**Searching among arsenic-doped crystals for a given change in volume per atom**

Calculations with PBEsol in the unnamed plane-wave code are used to search 12 arsenic-doped crystals for one whose change in volume per atom comes to 0.8 %, allowing a deviation of 0.2 %, with one candidate calculated at a time.

As a starting point, the table below collects the distance to the site's neighbours of each candidate, as obtained in earlier calculations.

| candidate | crystal structure | defect | mean distance to neighbours (Å) |
|---|---|---|---|
| SiSn2Pb | P2_1/m | As-doped, cell of 32 atoms | 2.6721 |
| Ni2Pd2SiGe3 | Pm | As-doped, cell of 32 atoms | 2.5713 |
| HgTe | zinc blende | As-doped, cell of 32 atoms | 2.5649 |
| Mg2ZnCdSe4 | I-42m | As-doped, cell of 32 atoms | 2.5543 |
| SrCu2S2 | I4/mmm | As-doped, cell of 25 atoms | 2.4056 |
| MnCoTeC | Pmn2_1 | As-doped, cell of 32 atoms | 2.4183 |
| BaScCuSe3 | Cmcm | As-doped, cell of 36 atoms | 2.3611 |
| Cd5Te2SeS2 | R3m | As-doped, cell of 30 atoms | 2.5566 |
| Co3NiSi8 | C2/m | As-doped, cell of 36 atoms | 2.3190 |
| Ga2O3 | C2/m | As-doped, cell of 30 atoms | 1.9539 |
| NiPt5SiGe3 | Amm2 | As-doped, cell of 30 atoms | 2.5518 |
| GaP | zinc blende | As-doped, cell of 32 atoms | 2.5027 |

Earlier results for arsenic-doped crystals show that those with a larger distance to the site's neighbours mostly have a smaller change in volume per atom, and this trend guides the choice of candidates.

1. For the first candidate, As-doped HgTe, the result is -1.7 %.
2. This falls short of the target, and the search therefore turns to a crystal with a smaller distance to the site's neighbours, namely As-doped BaScCuSe3 (2.3611 Å). Its result is 0.0 %.
3. A straight line through the last two results puts the target at a distance to the site's neighbours of about 2.2652 Å. Among the remaining candidates, As-doped Co3NiSi8 comes nearest, with 2.3190 Å, and it gives 0.7 %.

With this result, the crystal in question is identified as the one that was sought, after three runs in total.